At which biaxial strain in the (100) plane does the volume per atom of PdSn (Pnma) equal 18.680 Å³, within 0.030 Å³? PBEsol calculations in VASP are used to answer this. Runs are available at -2, -1, 0, +1 and +2 % and at no intermediate or further settings.

At 0 %, the first calculation gives 18.977 Å³.

Because stretching a crystal usually gives it more volume, a value that is too high indicates which side to search. The next setting was -2 %, and the result was 18.692 Å³.

This meets the target: at -2 %, the value is 18.692 Å³.